The question is which of 10 crystals of space group P6_3/mmc reaches a longitudinal speed of sound of 4.07 km/s, within 0.10 km/s. Each candidate is calculated in turn, with PBEsol in the unnamed plane-wave code.

Each candidate's mean atomic mass is already available:

| candidate | mean atomic mass (u) |
|---|---|
| ZrNi2Sn | 82 |
| Ag3Pt | 130 |
| Zr2HfC | 93 |
| Hf2RuC | 118 |
| MgWN2 | 59 |
| Zr2RuC | 74 |
| Ti2RuC | 52 |
| MgScGe | 47 |
| Li2AuP | 60 |
| V2InN | 58 |

Among crystals of space group P6_3/mmc, a higher mean atomic mass mostly goes with a lower longitudinal speed of sound, according to earlier results. We use this to choose the next candidate. The first candidate, Ti2RuC, gives 6.79 km/s. This is too high. The next choice is Hf2RuC, whose mean atomic mass is higher, at 118 u. It gives 4.99 km/s. The result is too high. Next is a crystal with a higher mean atomic mass: Ag3Pt, with 130 u. It gives 4.00 km/s. It matches 4.07 km/s within the tolerance. The search ends with this crystal.